Which of 10 films with (10-10) faces reaches an electron affinity of 2.72 eV, within 0.07 eV? We answer this with SCAN in VASP, calculating one candidate at a time. Before these calculations, we relax all crystal structures with PBEsol. The table below shows the band gap of each candidate, as found in earlier calculations.

```
candidate         crystal structure                     film  band gap (eV)
AlAs(10-10)                wurtzite                   10.4 Å          1.830
Al6SeC3S2(10-10)                  –  10 Å, Al at the surface          1.857
SiGe(10-10)                wurtzite         16.9 Å, H-capped          0.856
AlSb(10-10)                wurtzite                    7.5 Å          1.261
Mg2ZnO3(10-10)                P-3m1                   10.4 Å          0.323
Al6SbAs5(10-10)                P31m                   18.3 Å          1.565
SiC(10-10)                 wurtzite         16.0 Å, H-capped          2.905
AlN(10-10)                 wurtzite                   13.5 Å          3.136
HgS(10-10)                   P3_221                   11.9 Å          1.805
BP(10-10)                  wurtzite                   11.0 Å          0.764
```

This trend holds for films with (10-10) faces in earlier results: as the band gap gets larger, the electron affinity mostly gets smaller. It guides which candidate comes next.

1. We start with HgS(10-10), whose electron affinity comes out as 4.37 eV.
2. To bring the value down, the next candidate is AlN(10-10), with a larger band gap of 3.136 eV. It gives 2.74 eV.

That matches the target of 2.72 eV within the tolerance, and the search ends after two runs.